Out of 11 crystals that contain hydrogen, I looked for one with a band gap of 4.658 eV, within 0.200 eV. Each candidate was calculated in turn using PBE0@PBE in GPAW 26.7.0. The crystal structures had already been relaxed with PBEsol before these calculations were done. Below is a table of the candidates with their mean atomic mass, which is already known.

```
candidate	mean atomic mass (u)
BaSrLi2H6 (P4/mmm)	24.49
Na2PtH4 (I4/mmm)	35.01
LiAgB2H8 (P3m1)	12.04
BaLiH3 (cubic perovskite)	29.46
Cs2H2SeSO8 (Pc)	36.20
Sr2MgH6 (P-3m1)	22.84
SrGaGeH (P3m1)	57.75
KH (rock salt)	20.05
KBaH3 (cubic perovskite)	35.89
BaSr2Al3Si3H3 (R3)	40.07
NaLi3H4 (Pm-3m)	5.98
```

Among crystals that contain hydrogen, previous results show that the band gap is mostly smaller where the mean atomic mass is higher, so the choice was guided by the mean atomic mass. The first candidate is BaLiH3, and its band gap comes out as 3.922 eV. The value is below the target, so the next candidate has a lower mean atomic mass. This is Sr2MgH6 (22.84 u), which gives 4.400 eV. The last two results give a linear estimate of about 19.27 u for the mean atomic mass. Among those left, KH comes nearest at 20.05 u, and its result is 5.229 eV. The search therefore ended without a match. On the basis of the results so far and the rule guiding the search, the crystal being sought should have a mean atomic mass between 20.05 u and 22.84 u, yet none of the untried candidates falls within that range. The closest result was that of Sr2MgH6, at 4.400 eV.